The question here is which of 13 crystals that contain antimony has a Debye temperature of 305.18 K, to within 5.00 K. We calculate the Debye temperature for one candidate at a time with PET-OMAD-S in UPET. The following table lists the candidates together with their mean atomic mass, known beforehand.

```
candidate       structure  mean atomic mass (u)
Al4Sb2AsP            Pmm2                  57.2
CdSnSb2             I-42d                 118.7
Al2Ga3InSb6          P31m                  92.4
In2SbAs              Pmm2                 106.6
In3CuSb2S2          P-4m2                  89.5
Ti3Sb               Pm-3n                  66.3
Ta5SbAs3               Cm                 139.0
Nb2SbPS2               Cm                  67.1
GaInSb2               R3m                 107.0
Al5In3Sb3As2P3         Pm                  68.0
AlGaIn3Sb5             Pm                 105.0
Ta6SnSb              Pm-3                 165.8
Ga2SbAs              P3m1                  84.0
```

Earlier results for crystals that contain antimony show that those with a higher mean atomic mass mostly have a lower Debye temperature, which guides the choice. The first candidate is GaInSb2, and its Debye temperature comes out as 211.76 K. Since the value is too low, a crystal with a lower mean atomic mass comes next. That is Ti3Sb, at 66.3 u, and it yields 307.31 K. This crystal is the one sought, which ends the search after two runs.